Searching crystals that contain chromium for a chosen linear thermal expansion coefficient at 300 K

The search is for one of 12 crystals that contain chromium with a linear thermal expansion coefficient at 300 K of 8.3 ×10⁻⁶/K, give or take 0.1 ×10⁻⁶/K. Each candidate is calculated in turn with PBEsol in VASP 6.6.1. The bulk modulus of every candidate is known from previous calculations. Here they are:

```
candidate          bulk modulus (GPa)
CrB (Cmcm)                     321.12
Cr3Si (Pm-3n)                  268.78
VCr (CsCl type)                241.04
Cr3Ge (Pm-3n)                  254.88
V3Cr (Fm-3m)                   217.06
Cr3W (Fm-3m)                   288.33
Cr3Sn (Pm-3n)                  218.11
CaCrO4 (I4_1/amd)               77.56
Cr3Mo (Fm-3m)                  276.91
Cr3Ga (Pm-3n)                  240.77
CrSi2 (P6_222)                 211.22
VCr3 (Fm-3m)                   262.89
```

The choice is guided by a pattern seen earlier in crystals that contain chromium. Those whose bulk modulus is higher mostly have a smaller linear thermal expansion coefficient at 300 K.

The search begins with Cr3Ge, giving 7.2 ×10⁻⁶/K.

The result is below the target, so we turn to a crystal with a lower bulk modulus, namely V3Cr (217.06 GPa), which gives 7.6 ×10⁻⁶/K.

Since the value falls short, we look for a lower bulk modulus and choose CrSi2, with 211.22 GPa. Its result is 7.5 ×10⁻⁶/K.

The result for CrSi2 moved away from the target, against the rule of thumb, so the bulk modulus is not all that counts. The search goes on. Since the value falls short, we look for a lower bulk modulus and choose CaCrO4, with 77.56 GPa. Its result is 8.2 ×10⁻⁶/K.

That settles it: this crystal is the one we were after.